This entry follows a search among 8 crystals of space group P6_3mc for a volume per atom of 10.2 Å³, to within 0.2 Å³. Each candidate was calculated in turn with SCAN in VASP. For each candidate the mean atomic mass is already known. It is listed here.

```
candidate  mean atomic mass (u)
KSnAs                      77.6
HfSiC2                     57.6
HfC                        95.3
HfSi2C3                    45.1
Si2GeC3                    27.5
ZrSiC2                     35.8
SiC                        20.0
MoSiC2                     37.0
```

Earlier data on crystals of space group P6_3mc point the way here. Those with a higher mean atomic mass mostly show a larger volume per atom. The search begins with HfSiC2, which gives 12.9 Å³. That is too high, so a crystal with a lower mean atomic mass comes next: MoSiC2, with a mean atomic mass of 37.0 u. It gives 11.6 Å³. Since the value is too high, the next candidate should have a lower mean atomic mass. That is Si2GeC3, at 27.5 u, and it yields 10.9 Å³. Too high, so we looked for a lower mean atomic mass. The choice is SiC, whose mean atomic mass is 20.0 u, and the result is 10.3 Å³. That matches the target of 10.2 Å³, and the search ends with this crystal.